Using HSE06@PBE in GPAW, we calculate the ionisation energy of 17 films that contain fluorine one by one until we find an ionisation energy of 9.5 eV within 0.2 eV. Each crystal structure was first relaxed with PBE, and the calculations started from these geometries. Before starting, it helps to collect what earlier calculations tell us about the band gap of each candidate:

```json
[
  {"candidate": "KCaCO3F(11-20)", "crystal structure": "P-6m2", "film": "7.7 Å", "band gap (eV)": 5.5},
  {"candidate": "Al4As3F3(010)", "crystal structure": "Cm", "film": "5.9 Å", "band gap (eV)": 1.9},
  {"candidate": "Mg2ClF3(100)", "crystal structure": "–", "film": "9 Å, Cl at the surface", "band gap (eV)": 4.7},
  {"candidate": "CdF2(110)", "crystal structure": "fluorite", "film": "3.9 Å", "band gap (eV)": 5.2},
  {"candidate": "Na2BrF(110)", "crystal structure": "P4/mmm", "film": "14.0 Å", "band gap (eV)": 5.9},
  {"candidate": "PbF2(001)", "crystal structure": "Pnma", "film": "3.9 Å", "band gap (eV)": 5.7},
  {"candidate": "BaF2(111)", "crystal structure": "fluorite", "film": "10.8 Å", "band gap (eV)": 8.0},
  {"candidate": "Mg2Zn2ClF7(100)", "crystal structure": "–", "film": "13 Å, Cl at the surface", "band gap (eV)": 2.8},
  {"candidate": "CsRbGeF6(110)", "crystal structure": "F-43m", "film": "12.7 Å", "band gap (eV)": 8.1},
  {"candidate": "Cs2IF(11-20)", "crystal structure": "R-3m", "film": "7.2 Å", "band gap (eV)": 4.2},
  {"candidate": "LiHF2(11-20)", "crystal structure": "R-3m", "film": "4.6 Å", "band gap (eV)": 9.3},
  {"candidate": "CsBiF6(11-20)", "crystal structure": "R-3", "film": "4.1 Å", "band gap (eV)": 5.3},
  {"candidate": "BaCdSbF(100)", "crystal structure": "P4/nmm", "film": "4.6 Å", "band gap (eV)": 1.2},
  {"candidate": "BaZnPF(100)", "crystal structure": "P4/nmm", "film": "6.3 Å", "band gap (eV)": 1.5},
  {"candidate": "CaClF(11-20)", "crystal structure": "P6_3/mmc", "film": "5.9 Å", "band gap (eV)": 6.4},
  {"candidate": "CaHfO2F2(11-20)", "crystal structure": "R3m", "film": "3.7 Å", "band gap (eV)": 5.7},
  {"candidate": "MgF2(001)", "crystal structure": "rutile", "film": "4.6 Å", "band gap (eV)": 7.8}
]
```

Earlier results for films that contain fluorine show that those with a larger band gap mostly have a higher ionisation energy. We use this to decide which candidate to try next.

1. Starting with KCaCO3F(11-20), we find an ionisation energy of 7.1 eV.
2. The result is below target, so CsRbGeF6(110), with a larger band gap of 8.1 eV, is next. It gives 10.0 eV.
3. From the last two results, a linear estimate gives a band gap of about 7.7 eV. Among the crystals not yet calculated, MgF2(001) is closest with 7.8 eV. Its result is 9.5 eV.

This is the crystal that meets the target of 9.5 eV, so the search is complete.